# Which of the point defects in crystals that contain selenium reaches the wanted change in volume per atom?

This page follows a search among 13 point defects in crystals that contain selenium for a change in volume per atom of -2.20 %, within 0.20 %. Each candidate gets its own CHGNet 0.3.0+D3(BJ) calculation in the chgnet package.

For each candidate, we already know the distance to the site's neighbours from previous calculations. The table collects these values.

```
candidate  crystal structure                      defect  mean distance to neighbours (Å)
Ga2SeS                  P3m1                    4.17% Zn                           2.4288
Hf3SeS5                 P3m1  Zr-doped, cell of 36 atoms                           2.6174
WMoSeS3                 P3m1                    16.7% Cl                           2.5048
Sb2TeSe2                 R3m                    14.3% Bi                           2.8695
BaAgSeF               P4/nmm  Sr-doped, cell of 32 atoms                           2.4836
W2TeSe2S                P3m1                     5.56% P                           2.4492
Mo3TeSe4S                 Cm   I-doped, cell of 27 atoms                           2.6754
RuPSe                 P2_1/c                    12.5% Te                           2.5379
Mo2TeSeS2               P3m1   P-doped, cell of 24 atoms                           2.4242
WMo3Se8                P-6m2  In-doped, cell of 36 atoms                           2.6991
Gd2SeO2                P-3m1                       25% F                           2.3710
TiSn2Se6               P-3m1                     16.7% P                           2.4282
WMoSe4                 P-6m2   N-doped, cell of 24 atoms                           2.0662
```

Earlier results for point defects in crystals that contain selenium show that those with a larger distance to the site's neighbours mostly have a larger change in volume per atom. We use this to guide the choice.

1. The first candidate is In-doped WMo3Se8, and its change in volume per atom comes out as 1.85 %.
2. Since the value is too high, we try Gd2SeO2 with 25% F, which has a smaller distance to the site's neighbours (2.3710 Å). It gives 0.41 %.
3. Too high, so we pick N-doped WMoSe4, with a smaller distance to the site's neighbours of 2.0662 Å, and get -2.13 %.

That hits the target: N-doped WMoSe4 gives -2.13 %, and the search ends after three runs.